Using HSE06@PBE in GPAW, candidates from 11 crystals that contain germanium are calculated one after the other until one has a band gap within 0.100 eV of 0.512 eV. The geometries used here come from an earlier relaxation with PBEsol.

Known mean atomic mass for all candidates:

| candidate | mean atomic mass (u) |
|---|---|
| In2Ge2O7 (C2/m) | 44.26 |
| Cs2GePbI4Br2 (I4/mmm) | 121.31 |
| ZrGeO4 (I4_1/a) | 37.98 |
| MgIn2GeO6 (R3) | 42.26 |
| Mg2GeSnN4 (Pc) | 37.00 |
| NaLaGe2O6 (I-42m) | 40.32 |
| Ga4GeO8 (C2/m) | 36.89 |
| ZrGeO4 (P-4m2) | 37.98 |
| Ge3SnC4 (P3m1) | 48.08 |
| Li2GePbTe4 (I-4) | 100.51 |
| Si3GePb2C6 (P31m) | 53.61 |

Guiding the choice: in earlier results for crystals that contain germanium, those with a higher mean atomic mass mostly had a smaller band gap.

Starting with ZrGeO4 (P-4m2), the result is 2.504 eV. With the value too high, Li2GePbTe4 comes next for its higher mean atomic mass of 100.51 u, and it gives 0.575 eV. This is the crystal we were looking for, so the search stops here.